This search looks for the biaxial strain in the (10-10) plane that brings the volume per atom of SiBPN4 (R3) to 12.221 Å³ within 0.040 Å³. All runs use r2SCAN+D4 in the unnamed code. Only the settings 0, +1.5, +3 and +4.5 % were available for the runs.

Starting at 0 %, the calculation gives 11.655 Å³. With the value too low, the choice of the next setting follows from the fact that stretching a crystal usually gives it more volume. It is +1.5 %, with a result of 11.923 Å³.

According to a straight line through the two latest runs, the target should be met near +3.2 %. The nearest setting, +3 %, gives 12.204 Å³. With this value inside the tolerance, the search stops after three runs.